The question here is at which pressure the band gap of Sc2SeS2 (I-4m2) reaches 0.662 eV, within 0.007 eV. I answer it with calculations using r2SCAN in GPAW. These calculations start from structures relaxed earlier with LDA. The calculations can be set up at 0, 1.5, 3 and 6 GPa, and at no other settings.

At 6 GPa the result is 0.550 eV. Only one direction is open now. The first run used the setting at the edge of the range and fell short, so the next run uses 3 GPa. Its result is 0.625 eV. Linearly, the last two runs point to about 1.5 GPa. The run at 1.5 GPa, as close as the settings allow, gives 0.662 eV. The result is within the tolerance, so no further runs are needed. The search took three runs in total.